Using EAM in LAMMPS 22 Jul 2025, I searched for the biaxial strain in the (001) plane at which Cu3Au (Cu3Au type) has a strain normal to the plane of 2.5 %, within 0.2 %. Only the settings -1.6, -0.8, +0.8 and +1.6 % are open to calculation here.

The first run, at +0.8 %, gives -1.2 %.
So far the value is too low. Since a crystal that is stretched in a plane usually gets thinner across it, I moved to -0.8 %, which gives 1.2 %.
Drawing a straight line through the last two points puts the target at about -1.67 %. At -1.6 %, the closest available setting, the result is 2.4 %.
This is within the tolerance, so I ended the search here.